### Finding a desired formation energy among crystals of space group Cmmm

We search 13 crystals of space group Cmmm for a formation energy of -0.4969 eV/atom. The tolerance is 0.1000 eV/atom. Candidates are calculated one after the other with PBEsol in the unnamed plane-wave code. Earlier calculations give the volume per atom of each candidate:

```
candidate    volume per atom (Å³)
Al3Ir5                     13.764
ZrTiNb2B8                   9.162
ZnCdO2                     14.444
Mn3Co2RuGe6                14.461
TiSi                       14.109
Zr3GeO8                    11.878
VFeNi6                     10.707
ZrHfV2N4                   10.281
Hf3GeO8                    11.707
TiWC                       12.524
MgZrInNi2                  16.448
Ti3GeO8                    10.119
TiTa                       17.037
```

Earlier results for crystals of space group Cmmm show that a larger volume per atom mostly goes with a higher formation energy. This guides the choice.

We start with MgZrInNi2. It gives -0.3182 eV/atom. This is too high, so a crystal with a smaller volume per atom is next: Mn3Co2RuGe6, with 14.461 Å³. It gives -0.1748 eV/atom. Mn3Co2RuGe6 breaks the rule of thumb. Its result lies further from the target. Other factors besides volume per atom matter. The search continues. Since the value is too high, we try Al3Ir5. Its volume per atom of 13.764 Å³ is smaller. The result is -0.5625 eV/atom. This is the crystal sought. In total, three runs were made.